# Tuning the change in volume per atom of Si4Ge2SnC3 (R3m) by pressure

For Si4Ge2SnC3 (R3m), the pressure is varied until the change in volume per atom comes within 0.20 % of −3.03 %, with each setting calculated in UPET 0.3.1 at the PET-MAD-S 1.6 level. Runs are possible at the following settings only: 2, 4, 6 and 8 GPa.

A first calculation at 2 GPa yields −1.60 %.

The first run was made at the extreme setting of the range, and the value obtained there was too high. Only settings on one side remain, so 4 GPa is run next. It gives −3.06 %.

This is within the tolerance around the target of −3.03 %, and the search is ended after two runs.